**Finding the pressure at which W2MoO9 (P4/mmm) reaches a target mean nearest-neighbour distance**

This search targets a mean nearest-neighbour distance of 1.900 Å (within 0.001 Å) for W2MoO9 (P4/mmm) by varying the pressure. All runs use PBE in VASP. The settings available to me were 0, 2.5, 5, 7.5 and 10 GPa, and I have no results in between.

My first run, at 0 GPa, gives 1.914 Å.

At this point my result was too high. It is known that pressure usually brings the atoms closer together, so the next setting I chose was 2.5 GPa, and it yielded 1.907 Å.

From a linear estimate based on the last two runs, I expect the target near 5.0 GPa. I run the closest available setting, 5 GPa, and obtain 1.900 Å.

This is close enough to 1.900 Å to meet the tolerance, and I stopped there.